One at a time, 9 crystals of space group P-4m2 that contain selenium are calculated with PET-OMAD-S in UPET 0.3.1 until one has an elastic constant C44 of 18.55 GPa, within 0.90 GPa.

The table lists the mean nearest-neighbour distance of each candidate from earlier calculations.

```
candidate    mean nearest-neighbour distance (Å)
Zn2TeSe                                     2.51
LiIn3As2Se2                                 2.59
In3AgAs2Se2                                 2.62
Zn2SeS                                      2.36
Cd2TeSe                                     2.69
Mg2SeS                                      2.49
ZnCdSe2                                     2.50
Be4Te3Se                                    2.37
Cd4Te3Se                                    2.75
```

The choice is guided by earlier results for crystals of space group P-4m2 that contain selenium: where the mean nearest-neighbour distance is larger, values of elastic constant C44 are mostly lower.

The first result, for LiIn3As2Se2, is 22.36 GPa. The value is too high, so In3AgAs2Se2 is tried next for its larger mean nearest-neighbour distance of 2.62 Å. It gives 26.35 GPa. In3AgAs2Se2 does not follow the rule of thumb: its result is further from the target. Other factors besides the mean nearest-neighbour distance play a part, and the search continues. Since the result exceeds the target, the next candidate is Cd2TeSe, with a larger mean nearest-neighbour distance of 2.69 Å. Its result is 18.96 GPa. That meets the target of 18.55 GPa, and the search stops after three runs.